Which biaxial strain in the (10-10) plane gives CdS (P6_3mc) a band gap of 2.02 eV, to within 0.01 eV? Runs with HSE06@PBE in GPAW settle the question. The crystal structures were relaxed with PBEsol before these calculations. Only the settings 0, +0.5, +1 and +1.5 % are available for runs.

You start at 0 % and obtain 2.05 eV.

The first value is too high, and the setting behind it already lies at the edge of the range. The remaining candidates all lie on one side, and +1 % comes next. It yields 1.98 eV.

A straight line through the two latest points meets the target at roughly +0.43 %. At +0.5 %, the nearest setting, the result is 2.02 eV.

This lies within the tolerance, so the search stops.

The following table gathers the runs described above, in the order in which they ran.

```
strain (%)  band gap (eV)
0                    2.05
1                    1.98
0.5                  2.02
```